# Searching point defects in crystals that contain germanium for a given maximum gap near the Fermi level

The task in this entry is to find, among 13 point defects in crystals that contain germanium, one whose maximum gap near the Fermi level is 3.254 eV within 0.100 eV. Each candidate is calculated separately with PBEsol in VASP 6.6.1.

From earlier calculations, the candidates have the distances to the site's neighbours shown here.

```
candidate     crystal structure                                                              defect  mean distance to neighbours (Å)
Si2Ge3SnN8                  R3m                                          Sb-doped, cell of 28 atoms                            2.107
SiGe2SnO8                  C2/m                                                            6.25% Cl                            2.373
GeSeS                        Cc                                                            8.33% Sb                            2.646
Ge3N4                    P6_3/m                                          Si-doped, cell of 28 atoms                            1.751
Si4Ge5Sn                     Cm                                          Bi-doped, cell of 30 atoms                            2.730
GeO2                   P4_2/mnm                                           N-doped, cell of 24 atoms                            1.916
Si3Ge3N8                     R3                                          Bi-doped, cell of 28 atoms                            2.192
SiGeO4                       Cm                                                               25% B                            1.463
SiGeSnN4                     Cm                                          In-doped, cell of 28 atoms                            2.163
MgGeN2                     P3m1  Sb-doped, +2% biaxial strain in the (0001) plane, cell of 36 atoms                            1.938
Mg4Si2GeSnN8                 P1                                           B-doped, cell of 32 atoms                            1.606
GePbTeS                     R3m                                          Bi-doped, cell of 28 atoms                            2.794
Si2GeSnO8                    Pm                                          Sb-doped, cell of 48 atoms                            2.040
```

I choose candidates with the help of earlier results for point defects in crystals that contain germanium: in these, the distance to the site's neighbours and the maximum gap near the Fermi level mostly move in opposite directions, so a larger distance to the site's neighbours points to a smaller maximum gap near the Fermi level.

Beginning with Sb-doped Si2GeSnO8, I get 1.740 eV.

Since the result lies below the target, I choose a candidate with a smaller distance to the site's neighbours. It is SiGeO4 with 25% B (1.463 Å), and the result is 4.268 eV.

A linear estimate from the last two results places the target near a distance to the site's neighbours of 1.694 Å. The closest remaining candidate is Si-doped Ge3N4 (1.751 Å). It gives 2.149 eV.

On a straight line through the last two results the target lies at a distance to the site's neighbours of about 1.601 Å, so I go to B-doped Mg4Si2GeSnN8, which comes nearest among the rest at 1.606 Å. It yields 2.463 eV.

After four runs, I have not found a suitable crystal. The results and the search rule place the distance to the site's neighbours of the wanted crystal between 1.463 Å and 1.606 Å, and no candidate left untried lies in that interval. The nearest value I obtained was 2.463 eV, for B-doped Mg4Si2GeSnN8.